The task is to find, among 12 crystals of space group Pm-3, a crystal with a shear modulus of 136.24 GPa give or take 4.00 GPa. We work through the candidates one by one, using PBEsol in the unnamed code.

For each candidate, the formation energy is already known from earlier calculations. The values are collected in the following table.

```
candidate  formation energy (eV/atom)
RhIrMo6                         -0.06
AgPtMo6                          0.11
Ta6AlNi                         -0.07
V6SiSn                          -0.29
V6GeSn                          -0.24
PtIrMo6                         -0.10
Ti6AlNi                         -0.22
IrMo7                           -0.03
V6SnSb                          -0.19
Ta7Ir                           -0.22
V6AlSn                          -0.12
RhIrW6                           0.01
```

For crystals of space group Pm-3, earlier results point to a simple trend: the formation energy and the shear modulus tend to rise together, so a higher formation energy mostly means a higher shear modulus. That trend guides our choice.

We begin with V6SiSn, which gives 65.04 GPa. The value lies below the target, so we turn to IrMo7, whose formation energy of -0.03 eV/atom is higher. It comes out at 126.83 GPa. Joining the last two results with a straight line points to a formation energy of about 0.01 eV/atom. Among the remaining crystals, RhIrW6 is closest with 0.01 eV/atom. It yields 134.74 GPa. That makes this crystal the one we wanted, and the search is done.